For CdGeAs2 (Amm2), the strain normal to the plane is to reach 1.6 %, within 0.3 %. The biaxial strain in the (001) plane needed for this is found with SevenNet-0 calculations in SevenNet. Values can be obtained at -2, -1, +1 and +2 %, but not in between.

The search starts at +2 %. This gives -3.3 %. The result so far is too low. Since a crystal that is stretched in a plane usually gets thinner across it, the next setting is +1 %. It gives -1.6 %. A straight line through the last two runs reaches the target at about -0.9 %. The nearest setting available is -1 %. It gives 1.6 %. The result is close enough to the target. The search took three runs.